For Ba (bcc), we search for the share of Ba replaced by Cs that brings the lattice parameter a to 5.63 Å. A result within 0.06 Å counts as a match. The method is PBEsol, and the program is VASP. The runs are limited to 0, 25, 50, 75 and 100 %.

The first result, at 0 %, is 4.88 Å. The search started at one end of the range, and the result was too low. That leaves only the settings on one side. I chose 25 % for the next run. The result was 5.06 Å. The last change was in the right direction. It was not enough, so we go on to 75 %. This gives 5.66 Å. So the target of 5.63 Å is met within the tolerance. It took three runs. By interpolation between the runs, the exact target of 5.63 Å lies at about 72.5 %.

Every run from the steps above appears in the table below, with the first run at the top.

```
share replaced (%)  a (Å)
0                    4.88
25                   5.06
75                   5.66
```